The aim is to identify, among 11 crystals that contain cadmium, a crystal with a minimum direct gap of 3.35 eV within 0.07 eV, calculating the minimum direct gap of one candidate after another with PBE in FLEUR. The crystal structures used here had been relaxed beforehand with PBEsol. The mean atomic mass of every candidate is already known and is listed below.

```json
[
  {"candidate": "Mg6ZnCdO8", "structure": "P4/mmm", "mean atomic mass (u)": 28.23},
  {"candidate": "Mg2ZnCdS4", "structure": "R-3m", "mean atomic mass (u)": 44.33},
  {"candidate": "CdSnPbCl6", "structure": "P312", "mean atomic mass (u)": 72.34},
  {"candidate": "HfCdO3", "structure": "R3c", "mean atomic mass (u)": 67.78},
  {"candidate": "Cd4TeS3", "structure": "P-43m", "mean atomic mass (u)": 84.18},
  {"candidate": "CdZnS2", "structure": "R3m", "mean atomic mass (u)": 60.48},
  {"candidate": "CdPbS2", "structure": "R-3m", "mean atomic mass (u)": 95.93},
  {"candidate": "CdHgS2", "structure": "P3m1", "mean atomic mass (u)": 94.28},
  {"candidate": "CdAs2O6", "structure": "P-31m", "mean atomic mass (u)": 39.81},
  {"candidate": "GaIn3Cd2O8", "structure": "R-3m", "mean atomic mass (u)": 54.79},
  {"candidate": "MgCdHgS3", "structure": "P3m1", "mean atomic mass (u)": 72.25}
]
```

For crystals that contain cadmium, earlier calculations indicate that where the mean atomic mass is higher, the minimum direct gap is mostly smaller. This trend steers the search.

The first candidate is MgCdHgS3, with a calculated minimum direct gap of 0.80 eV. That is too low, so a crystal with a lower mean atomic mass is chosen next: Mg6ZnCdO8, whose mean atomic mass is 28.23 u. It gives 3.30 eV. This meets the target of 3.35 eV within the tolerance, so this crystal is the match, after two runs.